To find which of 9 crystals of space group Pm that contain selenium has a mean nearest-neighbour distance within 0.01 Å of 2.63 Å, I calculated the candidates in turn with PET-OMAD-S, using UPET.

For guidance I used the known mean atomic mass of each candidate, given in this table.

```
candidate,mean atomic mass (u)
Hg2Pb6Se5S3,133.5
Ge6Te2Se3S,80.0
SnPb3Te2Se2,144.2
Zn2Pb6Se5S3,116.6
Cd2Pb6Se5S3,122.4
Ge6Sn2TeSe7,84.6
Mg3CdTe2Se2,74.8
Mg2ZnHgTe3Se,97.0
Sn2Pb6TeSe7,135.1
```

I chose with one rule in mind: for crystals of space group Pm that contain selenium, earlier results show the mean atomic mass and the mean nearest-neighbour distance mostly rise together, so a higher mean atomic mass points to a larger mean nearest-neighbour distance.

I began with Sn2Pb6TeSe7 and found a mean nearest-neighbour distance of 3.01 Å. Too high. Next I took Mg3CdTe2Se2, whose mean atomic mass is lower (74.8 u), and got 2.63 Å. So this is the crystal I was looking for, and I stopped after two runs.